Question: at which share of Sb replaced by As does the mean nearest-neighbour distance of GeBiSbSe4 (single layer) reach 2.7356 Å, within 0.0040 Å? The answer is obtained from PBEsol calculations in CP2K. Calculations are available only at 0, 33.3, 66.7 and 100 %.

An initial calculation at 33.3 % gives 2.7603 Å. The value exceeds the target. One run does not show which way to go, so the next is at 0 %, giving 2.8110 Å. The value moved away from the target. A run at 66.7 %, on the opposite side, gives 2.7452 Å. The target has not yet been reached in this direction. At 100 %, further on, the value is 2.7333 Å. This meets the target within the tolerance. No further runs were made.